Search over 8 crystals of space group P6_222 for a band gap of 4.92 eV, to within 0.20 eV. Calculations: r2SCAN in GPAW, one crystal at a time.

Formation energy for each candidate, from earlier calculations:

| candidate | formation energy (eV/atom) |
|---|---|
| TaGe2 | −0.21 |
| Mg2Ni | −0.12 |
| HfO2 | −3.37 |
| WSn2 | 0.56 |
| BeF2 | −3.44 |
| TaSi2 | −0.45 |
| TiO2 | −3.16 |
| NbGe2 | −0.35 |

Within crystals of space group P6_222, earlier results suggest that a higher formation energy mostly means a smaller band gap. Candidates picked with that in mind.

The first crystal calculated is BeF2, giving 8.95 eV. Since the last result is too high, tried NbGe2 (a higher formation energy, −0.35 eV/atom) and got 0.00 eV. That is below the target. Moved to a lower formation energy with TiO2, at −3.16 eV/atom. Result: 3.90 eV. Going to a lower formation energy because the value is too low: HfO2, formation energy −3.37 eV/atom, result 4.98 eV. This crystal meets the target of 4.92 eV. Search ended after four runs.